## Screening crystals of three elements for a desired band gap

The question considered here is which of 13 crystals of three elements reaches a band gap of 2.6 eV to within 0.2 eV. Calculations in the unnamed code with r2SCAN+D3(BJ) address it, candidate by candidate.

Values of the formation energy, obtained in earlier calculations, are available for all candidates and are given below.

\begin{tabular}{lrr}
\hline
candidate & structure & formation energy (eV/atom) \\
\hline
PaRbF6 & Cmme & -3.7836 \\
HfTiO6 & Pm & -2.4584 \\
CaAu2Sn2 & C2/m & -0.5074 \\
Cu2AgAu & I4/mmm & 0.0144 \\
Zr2SeS3 & Cm & -1.8053 \\
SrHfO3 & P4/mbm & -3.6889 \\
YSc4N5 & C2/m & -2.1920 \\
LuNbO4 & I4\_1/a & -3.4542 \\
Sn2SeS3 & C2/m & -0.5540 \\
Ta2CuRu & P4mm & -0.1445 \\
Zr3SnO8 & Pm-3m & -3.1945 \\
WSnS4 & Imma & -0.5742 \\
MgSiSe3 & R-3 & -0.7350 \\
\hline
\end{tabular}

The choice of candidates draws on earlier results for crystals of three elements, which indicate that a higher formation energy mostly goes together with a smaller band gap.

For Sn2SeS3, the first crystal considered, the band gap comes out as 1.2 eV.

The result is below the target, which points to a crystal with a lower formation energy. For Zr2SeS3, with a formation energy of -1.8053 eV/atom, the value obtained is 1.0 eV.

Against the expected tendency, Zr2SeS3 takes the value further from the target. Evidently, the formation energy does not determine the outcome on its own. Since the result falls short of the target, the next candidate is chosen with a lower formation energy. This is LuNbO4, with a formation energy of -3.4542 eV/atom, and its calculation yields 4.2 eV.

The straight line defined by the last two results reaches the target at a formation energy of approximately -2.6298 eV/atom. The next calculation is therefore made for HfTiO6, whose formation energy of -2.4584 eV/atom is closest, and gives 2.5 eV.

This crystal is therefore the one that was sought, and the search ends after four runs.